The goal is a strain normal to the plane of 0.722 % for WP2 (Cmc2_1), give or take 0.100 %. The question is what biaxial strain in the (100) plane gets there. We use PBEsol calculations in the unnamed code to find out. Runs were possible at a fixed set of settings only. These were -2, -1, +1 and +2 %.

A first calculation at -2 % gives 1.487 %. The search tries +1 % next and gets -0.645 %. The reason for this choice is simple. The value was too high, and a crystal that is stretched in a plane usually gets thinner across it. A linear estimate from the last two results points to about -0.9 %. We run the closest setting, -1 %, and get 0.700 %. The target is reached at -1 %, where the result is 0.700 %.